### Which biaxial strain in the (001) plane gives AlGa (C2/m) the wanted Fermi velocity

I want to know at which biaxial strain in the (001) plane the Fermi velocity of AlGa (C2/m) reaches 12.901 ×10⁵ m/s, within 0.007 ×10⁵ m/s. I answer this with LDA calculations in VASP. Before these calculations I relaxed the structures with r2SCAN. The available runs cover 0, +1, +2 and +3 % and nothing in between.

My first calculation is at 0 %. It gives 12.823 ×10⁵ m/s.
My first run used a setting at one end of the available range, and the value came out too low. That left only the settings on one side. I ran +2 % next, and it gave 12.947 ×10⁵ m/s.
By a linear estimate from the last two runs, the target lies near +1.3 %. I run the closest available setting, +1 %, and get 12.902 ×10⁵ m/s.
This result meets the target within the tolerance, and three runs were enough.